This search uses PBE+U in VASP to calculate the maximum atomic spin moment of 12 crystals of space group I4/mmm, one at a time, until one comes to 2.27 μB within 0.20 μB.

For every candidate, earlier calculations provide the volume per atom, listed below.

<table>
<tr><th>candidate</th><th>volume per atom (Å³)</th></tr>
<tr><td>K2La2Mn3O10</td><td>12.9</td></tr>
<tr><td>Sr3Fe2O6</td><td>14.3</td></tr>
<tr><td>EuNi2Ge3</td><td>17.7</td></tr>
<tr><td>SrCo6O8</td><td>14.1</td></tr>
<tr><td>BaSr2Cr2O6</td><td>14.9</td></tr>
<tr><td>Eu2Cu6P5</td><td>15.8</td></tr>
<tr><td>SrTa2Ni2O7</td><td>12.7</td></tr>
<tr><td>Cs2RbMnF6</td><td>20.7</td></tr>
<tr><td>Rb4VCu3F12</td><td>15.3</td></tr>
<tr><td>GdAl8Tc4</td><td>16.4</td></tr>
<tr><td>BaSr2Mn2O6</td><td>14.8</td></tr>
<tr><td>GdMn4Zn8</td><td>15.8</td></tr>
</table>

Among crystals of space group I4/mmm, a larger volume per atom has mostly gone with a larger maximum atomic spin moment in earlier results. That is used here to pick candidates.

First up is EuNi2Ge3, which gives 6.69 μB.

The result is above the target. Moving to a smaller volume per atom, we try K2La2Mn3O10 (12.9 Å³), which gives 3.30 μB.

That is too high, so a crystal with a smaller volume per atom is next: SrTa2Ni2O7, whose volume per atom is 12.7 Å³. It gives 0.97 μB.

Result: no crystal found. The expected volume per atom is somewhere between 12.7 Å³ and 12.9 Å³, going by the data so far and the rule used to pick candidates. No untried candidate lies in that interval. For reference, the closest value came from K2La2Mn3O10: 3.30 μB.